### Matching a wanted Young's modulus among crystals of space group P-31m that contain oxygen

Among 9 crystals of space group P-31m that contain oxygen, we seek one whose Young's modulus is 21 GPa, within 2 GPa. Calculations with SevenNet-l3i5 in SevenNet check the candidates one at a time. Earlier calculations supply one number per candidate: its mean nearest-neighbour distance. The table gives these numbers.

```
candidate	mean nearest-neighbour distance (Å)
SrPbSb4O12	2.086
Y6O	2.337
CdPbSb4O12	2.073
SrSb2O6	2.083
Sc6O	2.220
ZnPbSb4O12	2.061
AlGaCu2O4	1.898
SrBi2O6	2.202
MgPbSb4O12	2.060
```

A rule of thumb guides the next pick. In earlier results for crystals of space group P-31m that contain oxygen, those with a larger mean nearest-neighbour distance mostly have a lower Young's modulus.

ZnPbSb4O12 comes first. It gives 111 GPa. The result is above the target. We turn to a crystal with a larger mean nearest-neighbour distance: Y6O, at 2.337 Å. Its result is 22 GPa. That is close enough to 21 GPa. The search among the crystals ends here.